The question is which biaxial strain in the (001) plane gives Ba2LaCu3O7 (Pmmm) a density of states near the Fermi level of 0.492 states/eV per atom, to within 0.004 states/eV per atom. I answered it with WC calculations in SIESTA. Geometries come from an earlier relaxation with r2SCAN. Runs are only available at -2, -1, 0, +1 and +2 %.

First run at +1 %, result 0.514 states/eV per atom. Too high, but one run can't show which way to move. A second run at +2 %: 0.534 states/eV per atom. Drawing a straight line through the last two results gives about -0.1 %. At 0 %, the closest setting, the result is 0.494 states/eV per atom. That is close enough, so the search stops after three runs.